## Finding the strain along [001] under uniaxial stress that sets the uniaxial stress of Al2AsP (P-4m2)

Which strain along [001] under uniaxial stress brings the uniaxial stress of Al2AsP (P-4m2) to -2.3 GPa? We accept results within 0.2 GPa. Each run is done with Quantum ESPRESSO at the LDA level. Only the settings -3, -1.5, +1.5 and +3 % are available for runs.

The search begins at +1.5 %, with a result of 1.2 GPa. The last result is too high. The relevant physics is that more stretching needs more tensile stress. -1.5 % lies on the side this suggests. Its result is -1.2 GPa. A straight line through the last two runs reaches the target at about -2.9 %. The nearest available setting is -3 %, which gives -2.2 GPa. This matches -2.3 GPa within the tolerance. No further runs are needed.